The question addressed here is which strain along [001] under uniaxial stress gives BaSrZr2O6 (Imm2) a density of 5.764 g/cm³, to within 0.005 g/cm³. Runs are carried out with r2SCAN in VASP. Calculations can be run only at the following settings: -1.2, 0, +1.2 and +2.4 %.

A first calculation at 0 % returns 5.794 g/cm³. The value so far is too high. Since stretching a crystal usually lowers its density, the next setting lies on the side this indicates, and +1.2 % gives 5.763 g/cm³. That lies within tolerance of the target of 5.764 g/cm³, and the search stops after two runs. Interpolation between the results puts the setting for exactly 5.764 g/cm³ at approximately +1.16 %.